The exercise asked which of 8 crystals that contain oxygen had an effective electron mass of 0.632 mₑ, within 0.020 mₑ. The effective electron mass was calculated with r2SCAN+SOC in VASP, one candidate at a time. All crystal structures had been relaxed beforehand with PBEsol. Each candidate's band gap had been calculated earlier. The values were as follows.

```
candidate     structure  band gap (eV)
GdLuO3             P3m1          4.294
SiO2           I4_1/amd          6.983
LaCu2BiSe2O2       P4mm          0.405
SnO2           I4_1/amd          2.163
HfO2           I4_1/amd          5.026
ZrO2           I4_1/amd          4.505
SnSiO3              R3m          1.533
GeO2           I4_1/amd          3.054
```

The choice was guided by earlier results for crystals that contain oxygen: among them, a larger band gap mostly came with a larger effective electron mass.

The search started with SnSiO3. Its effective electron mass was 0.330 mₑ. The last value fell short of the target, so GeO2, with its larger band gap of 3.054 eV, was calculated next, giving 0.282 mₑ. Contrary to the rule of thumb, the value for GeO2 lay further from the target, which showed that band gap alone did not decide the outcome. We continued. Since the value was below the target, the search moved to a larger band gap with ZrO2, at 4.505 eV, which gave 0.638 mₑ. The value was close enough to 0.632 mₑ, and the search stopped with this crystal.